We want the strain along [001] under uniaxial stress at which ScInN2 (P4/mmm) has a uniaxial stress of -2.8 GPa, to within 0.3 GPa, and we find it with LDA calculations in Quantum ESPRESSO 7.5. The possible settings are -1, -0.5, +0.5 and +1 %. Runs at other values are not an option.

The first run, at -0.5 %, gives -1.4 GPa. Physics gives a clear hint here, since more stretching needs more tensile stress. As the value so far is too high, the next step is -1 %, which yields -2.8 GPa. This meets the target of -2.8 GPa within the tolerance, so no further runs are needed. In all, the search took two runs.